Take TaVMoSi6 (P2). Which biaxial strain in the (001) plane gives it a mean nearest-neighbour distance of 2.52 Å, to within 0.01 Å? We'll find out by running PBE in VASP 6.6.1. We can't pick any setting we like. We can run at -2.4, -1.2, 0, +1.2 and +2.4 %, and only there.

First run: −2.4 %. Result: 2.47 Å. Right now we are too low. Here is the physics: stretching a crystal usually moves its atoms apart. That points to −1.2 %. The result is 2.49 Å. Right direction, too small a step. Next is 0 %. Result: 2.52 Å. 2.52 Å at 0 %. That's close enough to 2.52 Å, and we stop after three runs.